Using HSE06@PBE in GPAW, we calculate the ionisation energy of 10 films that contain lithium one at a time until one reaches 5.10 eV, within 0.10 eV. The calculations use crystal structures that had already been relaxed with another method, PBEsol.

Earlier calculations provide the band gap for each of the candidates, which we collect in the table below.

<table>
<tr><th>candidate</th><th>crystal structure</th><th>film</th><th>band gap (eV)</th></tr>
<tr><td>Li2GeO3(110)</td><td>Cmc2_1</td><td>9.5 Å</td><td>5.261</td></tr>
<tr><td>Li2PdO2(010)</td><td>Immm</td><td>5.7 Å</td><td>3.031</td></tr>
<tr><td>Na2Li2TeSe(11-20)</td><td>R3m</td><td>7.1 Å</td><td>2.951</td></tr>
<tr><td>LiAlO2(11-20)</td><td>R-3m</td><td>7.0 Å</td><td>4.914</td></tr>
<tr><td>NaLiY2Se4(010)</td><td>C2/m</td><td>6.1 Å</td><td>2.295</td></tr>
<tr><td>Li2HfO3(010)</td><td>C2/c</td><td>4.5 Å</td><td>3.603</td></tr>
<tr><td>Li3AgPCl(11-20)</td><td>R3m</td><td>3.5 Å</td><td>2.023</td></tr>
<tr><td>Li2NbBiO6(11-20)</td><td>R-3</td><td>10.4 Å</td><td>2.395</td></tr>
<tr><td>Li4PC2N3(110)</td><td>Amm2</td><td>6.0 Å</td><td>3.752</td></tr>
<tr><td>LiZnN(110)</td><td>half-Heusler</td><td>10.3 Å</td><td>1.687</td></tr>
</table>

Since earlier results for films that contain lithium show that a larger band gap mostly comes with a higher ionisation energy, we choose the next candidate with this in mind.

The first candidate is NaLiY2Se4(010), whose ionisation energy comes out at 4.96 eV.

The result is too low, so we pick Na2Li2TeSe(11-20), which has a larger band gap of 2.951 eV. Its calculation gives 5.14 eV.

This crystal satisfies the target of 5.10 eV, which ends the search.